Progress report: biaxial strain in the (0001) plane and the volume per atom of Al2GaInP4 (R3m)

My target is a volume per atom of 22.692 Å³ for Al2GaInP4 (R3m), with a tolerance of 0.050 Å³. I vary the biaxial strain in the (0001) plane and calculate each setting with GFN1-xTB in tblite 0.8.0. For this question I am limited to the settings -3, -2, -1 and 0 %, and I cannot place runs between them.

I started at -3 %, which gives 21.767 Å³.

The value so far was too low. Since stretching a crystal usually gives it more volume, I moved to -2 %, on the side this points to, and obtained 22.077 Å³.

Fitting a line to the last two runs puts the target at about 0.0 %, so I went to 0 % as the nearest setting. It gives 22.707 Å³.

This is within the tolerance, so I stopped the search after three runs.